Here the goal is a density of 7.695 g/cm³, to within 0.200 g/cm³, among 12 crystals that contain oxygen. I did the calculations one by one with SevenNet-l3i5 in SevenNet.

The mean atomic mass is already known for every candidate, as listed below.

```
candidate                 mean atomic mass (u)
TiRuO4 (Cmmm)                             35.5
Ag2SeO4 (Fddd)                            51.2
Na5In3O4 (Pmm2)                           43.6
InAuO (Cmme)                             109.3
SrTaNO2 (P4mm)                            62.9
HfZnO3 (R3c)                              58.4
Mg4Ta2O9 (P-3c1)                          40.2
MgZn5O6 (P-4m2)                           37.3
SrCaTa2O6 (Imm2)                          58.6
YTiO3 (cubic perovskite)                  37.0
NbBO4 (I4_1/amd)                          28.0
KO3 (I4/mcm)                              21.8
```

Among crystals that contain oxygen, a higher mean atomic mass has mostly gone with a higher density in earlier results. I relied on that when picking candidates.

1. The first candidate is Ag2SeO4, and its density comes out as 5.439 g/cm³.
2. That is too low. The next candidate has a higher mean atomic mass. It is SrTaNO2, at 62.9 u, and it gives 7.617 g/cm³.

That matches 7.695 g/cm³, so this is the crystal I was after, found in two runs.